Here we have 11 films that contain arsenic. We want one whose electron affinity is 3.886 eV, give or take 0.040 eV. The runs use HSE06@PBE in GPAW 26.7.0, one candidate at a time. Before these calculations, all structures had been relaxed with PBE.

We already have the band gap for all candidates from earlier calculations. They are listed below.

| candidate | crystal structure | film | band gap (eV) |
|---|---|---|---|
| Al2AsP(11-20) | P3m1 | 4.0 Å | 2.864 |
| Al3Ga2As3P2(100) | Imm2 | 6.0 Å | 1.009 |
| Al3GaAs3P(010) | Cm | 10.0 Å | 1.506 |
| Mg2AsI(11-20) | R3m | 8.9 Å | 2.032 |
| Al2Ga3AsP4(100) | Imm2 | 3.9 Å | 2.718 |
| AlGaSbAs(010) | Cm | 10.5 Å | 1.340 |
| Ga3Sb2As(110) | – | 13 Å, As at the surface | 0.806 |
| GaIn2AsP2(100) | Imm2 | 4.2 Å | 2.453 |
| Al5As2P3(100) | Imm2 | 4.0 Å | 2.907 |
| GaInAsP(11-20) | R3m | 12.4 Å | 1.529 |
| Ge15As2N18(0001) | – | 8 Å, As at the surface | 2.019 |

Among films that contain arsenic, a larger band gap mostly goes with a smaller electron affinity. Earlier results show this. It guides our choice. The first candidate is Al2AsP(11-20). Its electron affinity comes out as 3.415 eV. The value is below the target. Next comes Mg2AsI(11-20), whose band gap is smaller at 2.032 eV. The result is 3.519 eV. Too low. We need a smaller band gap, so we take Al3GaAs3P(010) (1.506 eV). It gives 4.214 eV. The straight line through the last two results reaches the target at a band gap of about 1.754 eV, and GaInAsP(11-20) (1.529 eV) is closest among those left. It gives 3.903 eV. It is within the tolerance, so the search ends with this crystal.